The aim of this part of the work was to locate the biaxial strain in the (001) plane for which the lattice thermal conductivity at 300 K of Ga3P2N (I-4m2) equals 21.77 W/(m K) within a tolerance of 0.40 W/(m K). The calculations were carried out with PET-OMat-S in UPET. Since runs are possible only at -0.75, 0, +0.75 and +1.5 %, the answer is restricted to these values.

The first calculation, at 0 %, gives 27.46 W/(m K). The result lies above the target. Because one run alone does not indicate the direction of change, we carried out a second calculation at +1.5 %, which yields 21.52 W/(m K). This is close enough to the target of 21.77 W/(m K) to fall within the tolerance, which ended the search. An interpolation between the calculated points places the exact value of 21.77 W/(m K) at approximately +1.437 %.